**Finding the biaxial strain in the (001) plane at which ScInN2 (C2/m) reaches a target volume per atom**

Target: a volume per atom of 11.69 Å³ (tolerance 0.03 Å³) for ScInN2 (C2/m), to be reached by adjusting the biaxial strain in the (001) plane. Method PBEsol, code VASP 6.6.1. Calculations are limited to -1.6, -0.8, 0, +0.8 and +1.6 %.

Run 1, at 0 %: 11.92 Å³. The search moves to -0.8 %, because the value is too high and stretching a crystal usually gives it more volume. At -0.8 % the result is 11.79 Å³. A linear estimate from the last two runs puts the target near -1.42 %. The next run is at -1.6 %, the closest setting available, and gives 11.67 Å³. This is within the tolerance, and the search ends after three runs.